# Which share of K replaced by Na gives KHS (Pmc2_1) the refractive index at 193 nm we want

What share of K replaced by Na puts the refractive index at 193 nm of KHS (Pmc2_1) at 1.768? Within 0.004 is good enough. We try settings one by one with PBEsol (shifted to the evGW0@r2SCAN gap) in VASP. The choices are 0, 25, 75 and 100 %. Those are the only settings we can run.

Let's begin at 100 %. We get 1.912.

The first run used the extreme setting. Its value came out too high. That leaves one direction. We try 25 % and get 1.777.

Right direction, too small a step. Next is 0 %. Result: 1.766.

This one is within the tolerance. So we are finished. It took three runs.